We look for the share of Te replaced by S at which the electron affinity of Bi2Te3 (single layer) reaches 4.47 eV, within 0.05 eV, and answer this with PBEsol calculations in SIESTA. We restrict the search to 0, 33.3, 50, 83.3 and 100 %, since the setup allows runs at these settings only.

We start at 83.3 % and get 5.40 eV. Too high so far. To learn which way to go, we add a run at 100 %, which gives 5.48 eV. The last step goes the wrong way, so we turn to 50 %, on the other side. It gives 5.11 eV. The direction is right and the step too small. We go on to 0 % and get 4.46 eV. The result matches 4.47 eV within the tolerance, and the search stops after four runs. If we interpolate between the runs, exactly 4.47 eV falls at about 0.8 %.